This section determines the share of Zn replaced by Hg for which ZnSe (wurtzite) attains a lattice parameter c of 6.5261 Å, to within 0.0300 Å, using PBEsol calculations in the unnamed code. Only the settings 0, 25, 50, 75 and 100 % are available for the runs.

At 50 %, the first run gives a value of 6.8190 Å.

Because the result is too high and a single run cannot reveal the direction to take, a further calculation follows at 0 %. It gives 6.5332 Å.

With this result the target of 6.5261 Å is met within the tolerance, and the search ends.